### Adjusting biaxial strain in the (001) plane to reach a specified minimum direct gap in Ta3VO10 (Pm)

Which biaxial strain in the (001) plane gives Ta3VO10 (Pm) a minimum direct gap of 1.58 eV, to within 0.01 eV? This is determined by calculations with LDA in the unnamed code. No settings other than 0, +1.2, +2.4 and +3.6 % can be run.

Run 1, at +2.4 %: 1.52 eV. The value is too low, and a single point gives no direction. A second run at +1.2 % gives 1.58 eV. The target of 1.58 eV is reached at +1.2 %, with 1.58 eV, after two runs.